Band gap of Li2NbBiO6 (R-3) as a function of biaxial strain in the (11-20) plane

Goal: find the biaxial strain in the (11-20) plane at which the band gap of Li2NbBiO6 (R-3) equals 1.619 eV to within 0.007 eV. Method: PBEsol calculations in CP2K 2026.2. Runs can be done at -3, -2, -1 and 0 %, and at no other setting.

The first run, at -1 %, gives 1.564 eV. The result is too low, and one point does not give a direction. A second run at -3 % gives 1.637 eV.

The target is between what -3 % and -1 % give. The next setting, -2 %, lies between them and gives 1.614 eV. This result is within the tolerance, and the search ends after three runs.